At which pressure does the volume per atom of NbN (WC type) reach 10.79 Å³, within 0.01 Å³? This is answered with r2SCAN calculations in VASP 6.6.1. The available settings are limited to 0, 2.5, 5 and 10 GPa.

First run, at 0 GPa: 10.86 Å³. Current result: too high. Because pressure lowers the volume per atom, the search moves to 2.5 GPa. Result: 10.78 Å³. The target was 10.79 Å³. This result is within tolerance, and the search stops here. Interpolating between the runs gives about 2.19 GPa for exactly 10.79 Å³.